**Finding the strain along [001] under uniaxial stress that gives CoNiCu2 (Pmm2) the wanted volume per atom**

Here we search for the strain along [001] under uniaxial stress that gives CoNiCu2 (Pmm2) a volume per atom of 11.55 Å³, within 0.01 Å³. Each run is a calculation with EAM in LAMMPS 22 Jul 2025. We can only run the calculations at the following settings: 0, +0.5, +1 and +1.5 %. Values in between are not available.

We start at +0.5 % and get 11.53 Å³.

The current result is too low. We can use what we know, namely that stretching a crystal usually gives it more volume, to pick +1.5 % as the next setting. It gives 11.58 Å³.

A straight line through the last two runs reaches the target at about +0.90 %. The nearest setting available is +1 %, and it gives 11.55 Å³.

We have hit the target of 11.55 Å³ closely enough, so no more runs are needed. In total the search took three runs.